**Setting biaxial strain in the (0001) plane to reach a given volume per atom in Mg2Zn5CdSe8 (R3m)**

The biaxial strain in the (0001) plane giving Mg2Zn5CdSe8 (R3m) a volume per atom of 23.646 Å³ (within 0.040 Å³) is sought. Each run uses PBEsol in SIESTA 5.4.2. Runs are available only at -3, -2, -1 and 0 %.

Run 1, at −1 %: 24.248 Å³. Because stretching a crystal usually gives it more volume, a value that is too high calls for a step toward −3 %. Run at −3 %: 23.653 Å³. This is within the tolerance around the target of 23.646 Å³, so the search ends here after two runs.